Searching crystals of three elements for a wanted transverse speed of sound

I want to find which of 14 crystals of three elements has a transverse speed of sound of 1.52 km/s, within 0.08 km/s. I calculate the transverse speed of sound for one candidate at a time with PET-OMAD-S in UPET.

From earlier calculations I already have the mean nearest-neighbour distance of each candidate:

```
candidate,structure,mean nearest-neighbour distance (Å)
Li4HCl3,Pm-3m,2.4677
Mg4SiPb,P4/mmm,2.8083
K4Cl3F,Pm-3m,3.0441
ZnHg3Se4,P-43m,2.5305
La2CdPb,Amm2,3.1649
Ta2NbN3,P-6,2.0772
Al5SbAs4,Imm2,2.4777
Sc2GaAg,P4/mmm,2.9037
Zn4SeS3,P-43m,2.3397
GeSnPb4,P3m1,2.8523
HfSn3O8,Immm,2.0676
In4AsP3,I-42m,2.5567
Al3CoRh2,P-3m1,2.5041
Li8TeS3,Pm-3m,2.5133
```

Earlier results for crystals of three elements show that those with a larger mean nearest-neighbour distance mostly have a lower transverse speed of sound. I use this to choose the next candidate. First run: Al3CoRh2, with a transverse speed of sound of 3.52 km/s. To bring the value down I chose La2CdPb, whose mean nearest-neighbour distance of 3.1649 Å is larger. Its result is 1.54 km/s. Close enough to 1.52 km/s. This is the one.